Matching a desired minimum direct gap across crystals that contain bromine

To find a crystal among 8 crystals that contain bromine with a minimum direct gap of 2.762 eV (within 0.080 eV), candidates were calculated one after another at the LDA level using Elk. Structural relaxation preceded these calculations and was done with r2SCAN+D3(BJ).

The previously known mean atomic masses of the candidates are collected in the following table.

| candidate | mean atomic mass (u) |
|---|---|
| ZrBr4 (P2/c) | 82.2 |
| HgBr (I4/mmm) | 140.2 |
| SnBr4 (P-43m) | 87.7 |
| HBr (Cmc2_1) | 40.5 |
| SnPbBr6 (P312) | 100.7 |
| HBr (I4mm) | 40.5 |
| ZrPbBr6 (P312) | 97.2 |
| HgBr2 (Cmc2_1) | 120.1 |

For crystals that contain bromine, earlier results indicate that the minimum direct gap is mostly smaller where the mean atomic mass is higher. We use this to guide the choice.

Calculated first, HBr (I4mm) has a minimum direct gap of 3.806 eV. Being too high, this led us to a candidate with a higher mean atomic mass, namely ZrBr4 (82.2 u), for which the calculation gives 2.724 eV. This crystal is therefore the one that was looked for, and the search ends after two runs.